For BN (single layer), the biaxial strain in its plane is to be found at which the minimum direct gap comes to 5.893 eV ± 0.010 eV. Each setting is calculated with HSE06 in VASP. Lattice and atomic positions were taken from an earlier relaxation carried out with PBEsol. Within this protocol, a run can be made at each of 0, +0.75, +1.5 and +3 %, and at no setting outside this list.

At 0 %, the starting point, the calculation gives 6.131 eV. The value obtained at the extreme setting used first is too high. This leaves only the settings on one side to be examined, beginning with +1.5 %, for which the calculation gives 6.010 eV.

A straight line through the last two runs reaches the target at about +2.95 %. The nearest available setting is +3 %, which gives 5.890 eV. With this the target of 5.893 eV is met within the tolerance, and the search is complete.